**Search for a specified minimum optical phonon frequency in crystals of space group I-4**

Which of 14 crystals of space group I-4 has a minimum optical phonon frequency of 76 cm⁻¹, within 6 cm⁻¹? We answer this by calculating the minimum optical phonon frequency of one candidate after another with PBEsol in Quantum ESPRESSO.

Earlier calculations provide the bulk modulus of each candidate, listed as follows.

| candidate | bulk modulus (GPa) |
|---|---|
| MgGa2GeN4 | 173.49 |
| SiGeS4 | 23.87 |
| BAsO4 | 52.15 |
| HfTiS4 | 11.09 |
| CaAl2Se4 | 28.95 |
| Zn2GaPN4 | 196.93 |
| CdSO4 | 12.22 |
| Zn5Te4Se | 52.17 |
| HgAl2Se4 | 36.60 |
| LiAlGeO4 | 59.46 |
| BNO4 | 121.71 |
| BPS4 | 38.93 |
| MgIn2GeN4 | 144.91 |
| SnSiO4 | 19.56 |

For crystals of space group I-4, earlier results indicate that the minimum optical phonon frequency is mostly higher where the bulk modulus is higher. This trend guides the search.

The calculation begins with SnSiO4 and yields 121 cm⁻¹.

Being above the target, the result calls for a lower bulk modulus. The next candidate, HfTiS4 at 11.09 GPa, gives 74 cm⁻¹.

With a result matching 76 cm⁻¹, this crystal is the one sought, identified after two runs.